Which share of Si replaced by Ge gives Pt2Si (I4/mmm) a density of 15.198 g/cm³, within 0.020 g/cm³? To find out, we ran r2SCAN+D3(BJ)-ATM calculations in the unnamed plane-wave code at several settings. Only the settings 0, 25, 50, 75 and 100 % were available for the runs.

A first calculation at 0 % gives a value of 15.094 g/cm³. With the first run at the extreme setting and its value too low, there is no room to move outward. The search proceeds with 50 % and obtains 15.323 g/cm³. Based on a linear estimate through the last two runs, the target should lie at about 23 %. At 25 %, the nearest available setting, the result is 15.203 g/cm³. The search is therefore complete after three runs.